We calculate the cohesive energy of 11 crystals that contain sulfur one after the other with RPA@HF in VASP, until a value lies within 0.060 eV/atom of 4.319 eV/atom. Crystal structures were taken from earlier r2SCAN relaxations.

Known values of mean atomic mass for all candidates:

```
candidate        mean atomic mass (u)
AlCuS2 (R-3m)                    38.7
AlPSe2S2 (C2)                    46.7
ZnCdSeS (Pmm2)                   72.2
MgS (NiAs type)                  28.2
AuCSN (R3m)                      63.8
InTlTeS4 (I-4)                   82.1
LiCSN (R3m)                      16.3
AgCSN (R3m)                      41.5
In2TeS4 (I4/m)                   69.4
InPSe2S2 (C2)                    61.3
LiBS2 (I-42d)                    20.5
```

Earlier results show a trend for crystals that contain sulfur. Those whose mean atomic mass is higher mostly have a lower cohesive energy, and this guides the selection.

For ZnCdSeS, the first candidate, the cohesive energy comes out at 2.603 eV/atom.

Since the value is below the target, the next candidate has a lower mean atomic mass: LiCSN at 16.3 u, giving 4.280 eV/atom.

This crystal meets the target of 4.319 eV/atom, and the search stops here.